Search over biaxial strain in the (0001) plane for a target strain normal to the plane of Co2Cu (P-3m1)

The aim is to find the biaxial strain in the (0001) plane at which Co2Cu (P-3m1) has a strain normal to the plane of −0.95 % to within 0.10 %. Each run is a MACE-MPA-0 calculation in MACE 0.3.16. No settings other than -2, -1, +1 and +2 % can be run.

The search begins at +1 %, with a result of −0.49 %. The current value is too high. It is known that a crystal that is stretched in a plane usually gets thinner across it. Accordingly, +2 % comes next and yields −0.98 %. That matches the target of −0.95 % within the tolerance, and the search stops here.